**Screening crystals that contain indium by minimum direct gap**

Which of 15 crystals that contain indium reaches a minimum direct gap of 0.7 eV, within 0.1 eV, is settled by calculation. With mBJ in VASP, the candidates are treated one at a time. Before these calculations were made, the structures were relaxed with r2SCAN, a different method.

The following table lists the known mean atomic mass of every candidate.

| candidate | mean atomic mass (u) |
|---|---|
| AlInCdTe2S2 (C2) | 81.93 |
| AlGa3In2N6 (P31m) | 45.82 |
| In3SbAsP (Cm) | 95.35 |
| Ga5InN6 (R3) | 45.62 |
| AlInHgTe2S2 (C2) | 94.53 |
| GaIn4As5 (I-4) | 90.36 |
| In2O3 (R-3c) | 55.53 |
| ScIn3O6 (Cm) | 48.54 |
| GaInTe2 (I222) | 109.94 |
| InTlTe2 (I4/mcm) | 143.60 |
| YSc4InN6 (P2/m) | 38.97 |
| InAsO4 (Cmmm) | 42.29 |
| Al2InSb3 (Imm2) | 89.01 |
| In2Cd3SnO8 (Cm) | 58.11 |
| GaIn5As3P3 (Cm) | 80.13 |

For crystals that contain indium, previous results indicate that the mean atomic mass and the minimum direct gap tend to move in opposite directions, those with a higher mean atomic mass mostly having a smaller minimum direct gap. We use this to pick candidates.

First we calculate GaInTe2, which gives 0.4 eV. Too low. Following the rule of thumb, we choose In3SbAsP, whose mean atomic mass of 95.35 u is lower, and find 0.5 eV. A straight line through the last two points meets the target at a mean atomic mass of about 66.17 u. The nearest candidate left, In2Cd3SnO8 with 58.11 u, gives 2.0 eV. A linear estimate from the last two results places the target near a mean atomic mass of 90.38 u. The closest candidate left is GaIn4As5, with 90.36 u. It yields 0.7 eV. This crystal is therefore the one we were looking for.